The aim was to find the biaxial strain in the (001) plane at which the static permittivity of SiO2 (rutile) reached 11.0, within 0.2. This was answered with PBE calculations in VASP. No runs were possible between or beyond the listed settings, which were -2, -1, 0, +1 and +2 %.

The search began at 0 %, which gave 11.5.

The value was too high. With only one run, the direction was unknown, so a second run followed at −2 %, giving 10.4.

A linear estimate from the last two runs put the target at about −0.9 %. The run was made at −1 %, the nearest available, and gave 10.9.

With this the target was reached within the tolerance. The search took three runs in total.